Selecting among crystals of two elements by mean nearest-neighbour distance

Among 11 crystals of two elements, one with a mean nearest-neighbour distance of 2.14 Å, to within 0.03 Å, is sought. Each candidate is calculated in turn with PBE in VASP.

The table lists the known mean atomic mass of every candidate.

```
candidate,structure,mean atomic mass (u)
SnBi,Cmce,163.84
Sc3Tl,Cu3Au type,84.81
Ga3Pt2,P-3m1,119.87
Ru3W2,R-3m,134.18
Ga2Ru,P4/mmm,80.17
SiSn,P3m1,73.40
SnSb,I4mm,120.23
Zn5Pb,R32,89.02
AlIn,rock salt,70.90
V4N,Pm-3m,43.55
SiGe,zinc blende,50.36
```

Among crystals of two elements, a higher mean atomic mass has mostly gone with a larger mean nearest-neighbour distance in earlier results. The search uses this to pick the next candidate. First, Ga2Ru is calculated: 2.56 Å. Since the value is above the target, SiGe is chosen for its lower mean atomic mass of 50.36 u. Its result is 2.42 Å. The target lies below this value, so V4N, at a lower mean atomic mass of 43.55 u, is calculated next: 2.13 Å. This crystal meets the target of 2.14 Å, so the search stops here.